Calculations with rVV10 in VASP determine which biaxial strain in the (0001) plane brings the minimum direct gap of In2SeS (P-3m1) to 0.488 eV, within 0.020 eV. The crystal structures were relaxed beforehand with PBE+D3(BJ). The available settings are restricted to -0.5, 0, +0.5 and +1 %.

The first run, at 0 %, gives 0.432 eV. Since the value is too low and its dependence on the setting is not yet known, a second run is made at +0.5 %. It gives 0.346 eV. Fitting a straight line to the last two results puts the target near -0.33 %. The run is made at -0.5 %, the nearest available setting, and gives 0.518 eV. No available setting meets the target. The neighbouring settings -0.5 % and 0 % give results on either side of 0.488 eV, both outside the tolerance. Closest is -0.5 %, with 0.518 eV. Linear interpolation between the two places the target at about -0.33 %.